We seek, among 11 crystals of two elements, a crystal whose density of states near the Fermi level is 0.37 states/eV per atom to within 0.02 states/eV per atom. Each candidate is calculated in turn using PBE+D3(BJ) in VASP. From earlier calculations, the candidates have the following volume per atom:

```json
[
  {"candidate": "InCu", "structure": "R-3m", "volume per atom (Å³)": 17.57},
  {"candidate": "Ca2P", "structure": "R-3m", "volume per atom (Å³)": 32.75},
  {"candidate": "TaS2", "structure": "rutile", "volume per atom (Å³)": 19.78},
  {"candidate": "MoS2", "structure": "R-3m", "volume per atom (Å³)": 16.85},
  {"candidate": "BiTe", "structure": "rock salt", "volume per atom (Å³)": 32.88},
  {"candidate": "AgSn3", "structure": "P-3m1", "volume per atom (Å³)": 24.16},
  {"candidate": "HfTe2", "structure": "P6_3mc", "volume per atom (Å³)": 29.18},
  {"candidate": "Mo3Se4", "structure": "R-3m", "volume per atom (Å³)": 17.58},
  {"candidate": "YCl", "structure": "R-3m", "volume per atom (Å³)": 27.34},
  {"candidate": "CdO", "structure": "rock salt", "volume per atom (Å³)": 13.33},
  {"candidate": "GaSe", "structure": "rock salt", "volume per atom (Å³)": 20.28}
]
```

Earlier results for crystals of two elements show that those with a larger volume per atom mostly have a higher density of states near the Fermi level. This guides the choice of the next candidate.

The first candidate is BiTe. Its density of states near the Fermi level comes out as 0.79 states/eV per atom. The value exceeds the target, so the choice moves to a smaller volume per atom. YCl (27.34 Å³) gives 1.61 states/eV per atom. This departs from the rule of thumb, since the result for YCl moved away from the target. The volume per atom is not all that counts. The search continues. Since the value exceeds the target, the next candidate was chosen with a smaller volume per atom. This is CdO, at 13.33 Å³, and the result was 0.04 states/eV per atom. Drawing a straight line through the last two points gives a target volume per atom of about 16.27 Å³. The candidate closest to this is MoS2, with 16.85 Å³. It yields 0.34 states/eV per atom. The line through the two most recent results reaches the target near a volume per atom of 17.20 Å³. We take InCu (17.57 Å³) and obtain 0.36 states/eV per atom. The search therefore ends with this crystal.